**Searching over the pressure for a wanted density in HfTiS2O2 (Cmmm)**

The aim is to find the pressure at which HfTiS2O2 (Cmmm) has a density of 6.043 g/cm³, to within 0.030 g/cm³. The runs use PBEsol in ABINIT. The choice is limited to 0, 4, 8, 12 and 16 GPa. Settings in between can't be run.

Run one is at 0 GPa and yields 5.898 g/cm³. The value so far is too low. Since pressure raises the density, the next setting to try is 8 GPa. It gives 6.189 g/cm³. The last two runs, joined by a straight line, point to about 4.0 GPa. So the next run is at 4 GPa, the nearest setting available, and it gives 6.050 g/cm³. Close enough to the target of 6.043 g/cm³. The search ends after three runs.

The table below lists every run so far, earliest first.

| pressure (GPa) | density (g/cm³) |
|---|---|
| 0 | 5.898 |
| 8 | 6.189 |
| 4 | 6.050 |